This report tracks a search among 11 films with (11-20) faces that contain tellurium for an ionisation energy of 5.1 eV within 0.1 eV, using r2SCAN in VASP 6.6.1, one candidate per run. The crystal structures were relaxed beforehand with PBEsol. Known band gap of the candidates, from earlier calculations:

```
candidate         crystal structure                    film  band gap (eV)
ZnCd2Te2S(11-20)               P3m1                   8.6 Å            1.9
Mg3TeSeS(11-20)                P3m1                   6.4 Å            2.9
GeTe(11-20)                     R3m                   8.3 Å            0.7
NaBiTe2(11-20)                  R3m                   7.9 Å            1.2
MnTe(11-20)                wurtzite                   8.9 Å            0.8
Sn5Te4Se(11-20)                R-3m                   4.4 Å            1.0
MnCdTe2(11-20)                 P3m1                   9.0 Å            1.2
NiTeSe(11-20)                  P3m1                   3.7 Å            0.2
SnPbTeS(11-20)                  R3m                   8.6 Å            1.1
Sn2TeS(11-20)                  R-3m                   8.5 Å            0.8
MgCdTeS(11-20)                    –  8 Å, Te at the surface            1.8
```

In earlier results for films with (11-20) faces that contain tellurium, the ionisation energy is mostly higher where the band gap is larger. This is used to pick candidates.

The first candidate is GeTe(11-20), with an ionisation energy of 4.7 eV. The result is below the target, so the next candidate has a larger band gap. NaBiTe2(11-20), at 1.2 eV, gives 5.1 eV. The target of 5.1 eV is met, and the search ends with this crystal.